Target minimum direct gap within films that contain oxygen

Which of these 13 films that contain oxygen has a minimum direct gap of 3.997 eV, give or take 0.100 eV? We work through them one by one with PBEsol runs in VASP 6.6.1.

Earlier calculations give the mean nearest-neighbour distance for all candidates, collected in this table.

\begin{tabular}{lrrr}
\hline
candidate & crystal structure & film & mean nearest-neighbour distance (Å) \\
\hline
SiO2(100) & rutile & 6.3 Å & 1.7298 \\
In2O3(001) & C2/c & 10.6 Å & 2.0446 \\
TiO2(001) & I4\_1/amd & 14.3 Å & 1.9295 \\
Na2SO4(001) & Fddd & 9.3 Å & 1.7275 \\
Al3InO6(100) & – & 12 Å, In at the surface & 1.8040 \\
ZrSeO(100) & P4/nmm & 7.3 Å & 2.3264 \\
HfTiO4(100) & I-4m2 & 3.9 Å & 1.8901 \\
Mg4ZnO5(001) & Immm & 7.5 Å & 2.0334 \\
SrSnO2(010) & P2\_1/m & 8.9 Å & 2.1375 \\
Li2CO3(001) & C2/c & 8.4 Å & 1.4870 \\
Y2O3(0001) & P-3m1 & 11.8 Å & 2.2607 \\
La2SO6(001) & C2/c & 4.0 Å & 1.8059 \\
Li2TaSbO6(11-20) & R-3 & 7.8 Å & 1.9185 \\
\hline
\end{tabular}

In earlier results for films that contain oxygen, those with a larger mean nearest-neighbour distance mostly showed a smaller minimum direct gap. So we lean on the mean nearest-neighbour distance when choosing.

The first run is TiO2(001), giving 1.766 eV. That falls short. Trying a smaller mean nearest-neighbour distance with Li2CO3(001) (1.4870 Å) gives 5.198 eV. From a straight line through the last two results, we'd want a mean nearest-neighbour distance near 1.6418 Å. Na2SO4(001) comes nearest (1.7275 Å) and gives 4.845 eV. Since the value exceeds the target, the next candidate is HfTiO4(100), whose mean nearest-neighbour distance is larger at 1.8901 Å. Its result is 4.009 eV. So this crystal is the one the search was after. Done after four runs.